For Cr2FeS4 (spinel), the goal is a maximum atomic spin moment of 3.144 μB within 0.020 μB, and PBE calculations in SIESTA are used to find the pressure that achieves it. Runs were possible at 0, 2.5, 5 and 10 GPa and at no other settings, which limits the question to these points.

At 5 GPa, the initial run gives 3.061 μB. This is too low, and a single run does not show which way to go, so a second run is made at 10 GPa. It gives 2.876 μB. A linear estimate from the last two runs points to about 2.8 GPa, so we run at 2.5 GPa, the closest available setting, and obtain 3.145 μB. The value is therefore acceptable, and the search concludes after three runs in total.

All of these runs are collected in the following table in the order in which they were carried out.

| pressure (GPa) | max. spin moment of an atom (μB) |
|---|---|
| 5 | 3.061 |
| 10 | 2.876 |
| 2.5 | 3.145 |